Calculations with the unnamed plane-wave code at the PBEsol level were carried out candidate by candidate to find which of 12 crystals of space group C2 has an effective electron mass of 0.080 mₑ within 0.020 mₑ.

Earlier calculations provide the band gap for every candidate, as summarized below.

| candidate | band gap (eV) |
|---|---|
| LuYSi2O7 | 4.73 |
| GeSn3S8 | 1.86 |
| AlPSe2S2 | 1.47 |
| Mg3ZnHg2O6 | 0.36 |
| Na2Al2SeS3 | 3.23 |
| Lu4SO5 | 3.43 |
| Ga2Cu2SeS3 | 0.63 |
| Al2GaAg3Se6 | 0.35 |
| Si3CO8 | 5.83 |
| Mg3Zn2HgO6 | 0.94 |
| LuYTa2O8 | 4.02 |
| Al2Ga4P5N | 0.87 |

Since earlier results for crystals of space group C2 show that a larger band gap mostly goes with a larger effective electron mass, the candidates are chosen with this in mind.

The search starts with Ga2Cu2SeS3, which yields an effective electron mass of 0.102 mₑ. As the result is too high, Mg3ZnHg2O6 was taken next because of its smaller band gap, 0.36 eV, and it gives 0.128 mₑ. For Mg3ZnHg2O6, the result moved away from the target rather than toward it, indicating that more than the band gap is at play. Being too high, this led us to a candidate with a smaller band gap, namely Al2GaAg3Se6 (0.35 eV), for which the calculation gives 0.071 mₑ. This crystal is therefore the one that was looked for, and the search ends after three runs.